Selection of a crystal with a required mean nearest-neighbour distance from crystals that contain barium

The aim is to identify, among 9 crystals that contain barium, one whose mean nearest-neighbour distance equals 2.6988 Å within 0.0400 Å. Each candidate is calculated separately in SIESTA 5.4.2 using WC. The following table lists the candidates together with their mean atomic mass, which is already known.

\begin{tabular}{lrr}
\hline
candidate & structure & mean atomic mass (u) \\
\hline
BaS3 & P-42\_1m & 58 \\
BaPb3 & R-3m & 190 \\
BaCuSeF & P4/nmm & 75 \\
Ba2ZrTe4 & I4/mmm & 125 \\
BaCuTeF & P4/nmm & 87 \\
BaSrTiSnO6 & Pmmm & 49 \\
BaInBi & P6\_3/mmc & 154 \\
Ba4SeS7 & P1 & 71 \\
BaGaCuP2 & I-4m2 & 67 \\
\hline
\end{tabular}

Among crystals that contain barium, earlier results indicate that a higher mean atomic mass mostly goes with a larger mean nearest-neighbour distance. The choice of candidates follows this trend. Calculated first, BaCuSeF gives a mean nearest-neighbour distance of 2.5606 Å. This lies below the target. With its higher mean atomic mass of 125 u, Ba2ZrTe4 is calculated next and gives 2.9736 Å. A linear estimate from the two most recent results places the target near a mean atomic mass of 92 u. The closest remaining candidate is BaCuTeF (87 u), which yields 2.6409 Å. After three runs, the search is closed without a result. The rule used to select candidates, taken together with the values already computed, places the required mean atomic mass between 87 u and 125 u. No untried candidate lies in this range. Of the crystals examined, BaCuTeF came nearest, with 2.6409 Å.